Which of 13 crystals of space group P4/mmm that contain nickel has a density of states near the Fermi level of 0.294 states/eV per atom, within 0.050 states/eV per atom? The density of states near the Fermi level is calculated one candidate at a time with LDA in SIESTA. The geometries used here come from a prior PBEsol relaxation.

The table below gives the known mean atomic mass for each candidate.

| candidate | mean atomic mass (u) |
|---|---|
| CoNiSi4 | 38.3 |
| Al2NiRu | 53.4 |
| CoNi2Pt3 | 126.9 |
| ZnNi | 62.0 |
| Fe6NiPt | 73.6 |
| Fe4Co3Ni | 57.4 |
| MnFeNi4Pd2 | 69.8 |
| Al4Co4NiRu | 50.3 |
| FeNi2Ge | 61.5 |
| Co2NiAg | 71.1 |
| Co2NiPt | 92.9 |
| FeNi6Sb | 66.2 |
| Ga2NiPt | 98.3 |

The choice is guided by earlier results for crystals of space group P4/mmm that contain nickel. In these, the density of states near the Fermi level is mostly higher where the mean atomic mass is higher.

The first candidate is CoNi2Pt3. Its density of states near the Fermi level comes out at 1.428 states/eV per atom. The result exceeds the target. We move to ZnNi, with a lower mean atomic mass of 62.0 u, and get 0.294 states/eV per atom. This crystal matches the target. No further candidates are needed.